Calculations with rev-vdW-DF2 in CP2K 2026.2 are used to find, among 16 crystals that contain lithium, one whose band gap equals 4.9 eV within 0.2 eV. One candidate is calculated at a time.

Listed below is the mean atomic mass of each candidate, which is known beforehand.

```json
[
  {"candidate": "Li3Sb", "structure": "Fm-3m", "mean atomic mass (u)": 36},
  {"candidate": "LiAlS2", "structure": "I-42d", "mean atomic mass (u)": 25},
  {"candidate": "Li2CO3", "structure": "C2/c", "mean atomic mass (u)": 12},
  {"candidate": "Li2ZnCdAs2", "structure": "P-4m2", "mean atomic mass (u)": 57},
  {"candidate": "Li2AlGaC2", "structure": "P-4m2", "mean atomic mass (u)": 22},
  {"candidate": "LiAuSb", "structure": "P4/nmm", "mean atomic mass (u)": 109},
  {"candidate": "Li2Ga2SeS3", "structure": "C2", "mean atomic mass (u)": 41},
  {"candidate": "Li2Au", "structure": "R3m", "mean atomic mass (u)": 70},
  {"candidate": "NaLiSc2S4", "structure": "P4/mmm", "mean atomic mass (u)": 31},
  {"candidate": "LiTlO2", "structure": "I4_1/amd", "mean atomic mass (u)": 61},
  {"candidate": "LiGaC", "structure": "half-Heusler", "mean atomic mass (u)": 30},
  {"candidate": "LiO8", "structure": "C2/m", "mean atomic mass (u)": 15},
  {"candidate": "LiPd2Ge", "structure": "Heusler", "mean atomic mass (u)": 73},
  {"candidate": "Li2CuSb", "structure": "F-43m", "mean atomic mass (u)": 50},
  {"candidate": "CsLiCl2", "structure": "P4/nmm", "mean atomic mass (u)": 53},
  {"candidate": "NaLiSc2Se4", "structure": "P4/mmm", "mean atomic mass (u)": 54}
]
```

The search draws on a tendency seen in earlier results for crystals that contain lithium, where those with a higher mean atomic mass mostly have a smaller band gap. The first calculation, for NaLiSc2S4, yields 0.0 eV. Since the result is below target, Li2CO3 is chosen for its lower mean atomic mass of 12 u. It gives 5.0 eV. This crystal is the one that was sought, and the search ends here.